### PHF2 (P2_12_12_1): the biaxial strain in the (001) plane required for a prescribed band gap

The aim was to find the biaxial strain in the (001) plane that brings the band gap of PHF2 (P2_12_12_1) to 4.086 eV, within a tolerance of 0.010 eV, on the basis of HSE06@PBE calculations carried out in GPAW. The geometries were taken from earlier relaxations performed with r2SCAN+D3(BJ). Runs can be carried out only at -2.25, -1.5, -0.75 and 0 %, with no intermediate settings.

Starting at 0 %, we obtain 4.224 eV. With the first run placed at one end of the range of settings and its result too high, all remaining candidates lie on a single side. Among them, -0.75 % comes next, and it gives 4.159 eV. The linear estimate based on the last two runs is about -1.59 %, and the closest setting that can be used, -1.5 %, gives 4.092 eV. This agrees with the target of 4.086 eV within the tolerance, and the search therefore ends here.